**Screening crystals of two elements for a target minimum direct gap**

To find a crystal among 12 crystals of two elements with a minimum direct gap of 0.8 eV, within 0.2 eV, the candidates were calculated one by one with AM05, using SIESTA. The crystal structures had been relaxed with PBEsol before these calculations were made. The table below gives the mean atomic mass of every candidate, which was known beforehand.

| candidate | mean atomic mass (u) |
|---|---|
| Si3Ge5 (Pm) | 55.93 |
| Nb2O5 (Pmmn) | 37.97 |
| ZnS (P6_3mc) | 48.72 |
| Ge3N4 (Fd-3m) | 39.13 |
| Si3N4 (P31c) | 20.04 |
| SiC (zinc blende) | 20.05 |
| SiGe (C2/m) | 50.36 |
| SiO2 (P4_32_12) | 20.03 |
| Si7Ge5 (Pmm2) | 46.65 |
| SiC (R3m) | 20.05 |
| AlSb (wurtzite) | 74.37 |
| AlP (wurtzite) | 28.98 |

For crystals of two elements, a higher mean atomic mass had mostly coincided with a smaller minimum direct gap in earlier results, so candidates were selected with this in mind. For the first candidate, Ge3N4, the calculation gave a minimum direct gap of 2.1 eV. To bring the value down, the search moved to a higher mean atomic mass: SiGe, with 50.36 u, gave 0.8 eV. This crystal met the target within the tolerance, which concluded the search after two runs.